**A target mean nearest-neighbour distance for MoTe2 (single layer) and the biaxial strain in its plane that yields it**

At which biaxial strain in its plane does the mean nearest-neighbour distance of MoTe2 (single layer) reach 2.6936 Å, within 0.0010 Å? We answer this with calculations using LDA in VASP. Settings in between cannot be run. The allowed settings are -2.4, -1.2, 0, +1.2 and +2.4 %.

The first setting tried is +1.2 %. It yields 2.7011 Å. The last result was too high. The next step follows from the fact that stretching a crystal usually moves its atoms apart. We therefore try -1.2 %. The run gives 2.6871 Å. By a straight line through the last two points, the target lies at about -0.1 %. We run at 0 %, the nearest setting. This gives 2.6938 Å. The result agrees with 2.6936 Å within the tolerance. The search ends after three runs.